### Finding the pressure that gives PdTe2 (CdI2 type) a set mean nearest-neighbour distance

The task: find the pressure that gives PdTe2 (CdI2 type) a mean nearest-neighbour distance of 2.716 Å, within 0.003 Å. We calculate with PBEsol in SIESTA. The runs exist for 0, 2, 4, 6 and 8 GPa, and for no other settings.

The first run, at 0 GPa, gives 2.722 Å. Here pressure usually brings the atoms closer together. Our result is too high, so 4 GPa is the sensible next step. It yields 2.695 Å. The target lies between the results at 0 GPa and 4 GPa. So we try 2 GPa, between the two. It gives 2.708 Å. The target of 2.716 Å sits between the results of 0 GPa and 2 GPa, two adjacent settings. Neither is close enough. So the search stops here. The nearer one is 0 GPa, which gives 2.722 Å. A straight line between them meets the target at about 0.9 GPa.

The table below gives the runs in the sequence they were made.

\begin{tabular}{lr}
\hline
pressure (GPa) & mean nearest-neighbour distance (Å) \\
\hline
0 & 2.722 \\
4 & 2.695 \\
2 & 2.708 \\
\hline
\end{tabular}